Which of 12 crystals that contain hafnium has a c-axis Drude plasma energy of 6.903 eV, within 0.200 eV? The c-axis Drude plasma energy is calculated with r2SCAN in the unnamed plane-wave code, one candidate at a time. From earlier calculations, the Fermi velocity is available for every candidate. These values are tabulated below.

| candidate | structure | mean Fermi velocity (×10⁵ m/s) |
|---|---|---|
| ZrHfN2 | R-3m | 8.560 |
| HfMoN | P3m1 | 5.834 |
| HfMoSi | P3m1 | 4.025 |
| HfWSi | P3m1 | 3.430 |
| HfTiC | R3m | 3.247 |
| YHfN2 | R-3m | 9.099 |
| Hf2C | R-3m | 3.881 |
| ZrHfC2 | P-6m2 | 6.272 |
| HfWCN | P3m1 | 3.622 |
| HfTaN2 | P-3m1 | 5.032 |
| Hf2InC | R3m | 6.623 |
| Hf2CN | R3m | 5.545 |

Earlier results for crystals that contain hafnium show that those with a higher Fermi velocity mostly have a higher c-axis Drude plasma energy. This trend, which holds for crystals that contain hafnium, was used to guide the choice. The search begins with Hf2C, which gives 3.637 eV. This is too low, so a crystal with a higher Fermi velocity is taken next: Hf2InC, with 6.623 ×10⁵ m/s. It gives 1.407 eV. Contrary to expectation, Hf2InC lies further from the target. So the Fermi velocity alone does not decide the outcome, and the search goes on. To raise the value, YHfN2 is calculated (Fermi velocity 9.099 ×10⁵ m/s, higher): 6.775 eV. This result meets the target of 6.903 eV, so the crystal sought has been found, after three runs.